The aim of this search is to find the strain along [001] under uniaxial stress at which the band gap of La2NiO4 (I4/mmm) reaches 0.265 eV, within 0.020 eV. Each setting is checked by a calculation with LDA+U in VASP 6.6.1. Structural relaxation was carried out earlier with r2SCAN, and the relaxed structures served as input for these calculations. The available settings are 0, +1.5, +3 and +4.5 %, and runs at any other setting are not possible.

The search begins at 0 %, where the calculation gives 0.583 eV. With the starting setting at the edge of what is available and its result above the target, the search can only proceed in one direction. It moves to +1.5 %, where the calculation returns 0.471 eV.

The linear estimate from the last two runs is about +4.3 %. Taking the nearest available setting, +4.5 %, the calculation gives 0.253 eV. After three runs, the setting +4.5 % gives 0.253 eV, close enough to 0.265 eV to end the search.